Calculations with FLEUR MaX-R8.1 at the PBEsol level were carried out candidate by candidate to find which of 8 crystals of space group R-3m has an effective hole mass of 0.54 mₑ within 0.02 mₑ. For each candidate, the table below gives the band gap obtained in earlier calculations.

| candidate | band gap (eV) |
|---|---|
| MgGeN2 | 2.387 |
| B6P | 2.390 |
| LiScTe2 | 0.330 |
| MgGeO2 | 0.919 |
| LiYTe2 | 0.743 |
| MgHgS2 | 1.557 |
| RbLuTe2 | 1.175 |
| KInSe2 | 1.128 |

Earlier results for crystals of space group R-3m show that those with a larger band gap mostly have a larger effective hole mass. This guides the choice among the candidates.

The search starts with MgHgS2, which yields an effective hole mass of 0.96 mₑ. With the result above the target, we turned to LiYTe2, whose band gap of 0.743 eV is smaller, and found 0.36 mₑ. On a linear estimate, the target should be met at a band gap near 0.987 eV. MgGeO2, with a band gap of 0.919 eV, is the nearest of the remaining crystals and gives 0.49 mₑ. On a linear estimate from the two most recent results, the target corresponds to a band gap near 0.987 eV. The closest remaining candidate is KInSe2, at 1.128 eV. Its result is 0.53 mₑ. This matches the target of 0.54 mₑ within the tolerance, so this crystal is the one in question.